# Worked exercise: screening crystals of two elements for a given minimum direct gap

The exercise asked which of 10 crystals of two elements had a minimum direct gap of 2.7 eV, within 0.2 eV. The minimum direct gap was calculated with r2SCAN+D3(BJ)-ATM in the unnamed plane-wave code, one candidate at a time.

The mean atomic mass of each candidate was already known and was listed in the table below.

```
candidate    structure  mean atomic mass (u)
WS2                R3m                 82.65
BP         zinc blende                 20.89
HfO2            P2_1/c                 70.16
HfS2            P2_1/c                 80.87
CO2             P3_121                 14.67
V2O5              Pmmn                 25.98
MgCl2             Pnnm                 31.74
HfSe2           P2_1/c                112.14
CaCl2             Pnnm                 36.99
InAs       zinc blende                 94.87
```

Among crystals of two elements, earlier results showed that the minimum direct gap was mostly smaller where the mean atomic mass was higher. The search followed this trend.

We began with HfO2 and obtained 4.7 eV. Being too high, the result led to the choice of InAs, a crystal with a higher mean atomic mass of 94.87 u, which yielded 0.1 eV. According to a straight line through the two latest points, the target corresponded to a mean atomic mass near 80.90 u. We chose HfS2, whose mean atomic mass of 80.87 u came closest, and obtained 1.6 eV. After three runs, the search was stopped. The results gathered and the guiding rule placed the mean atomic mass of the wanted crystal between 70.16 u and 80.87 u, but no remaining candidate had a value there. Of the crystals computed, HfS2 came closest, with 1.6 eV.